Calculations with PBEsol in GPAW show at which biaxial strain in the (010) plane the mean nearest-neighbour distance of ZrTi9Ge6 (Amm2) comes to 2.5721 Å, within 0.0020 Å. We can compute results at -1.6, -0.8, 0, +0.8 and +1.6 %, and at no other setting.

The first run, at 0 %, gives 2.5812 Å. A value that is too high calls for a change of setting. Since stretching a crystal usually moves its atoms apart, the change went toward -0.8 %. This gave 2.5708 Å. The value falls within the tolerance. The search took two runs in all.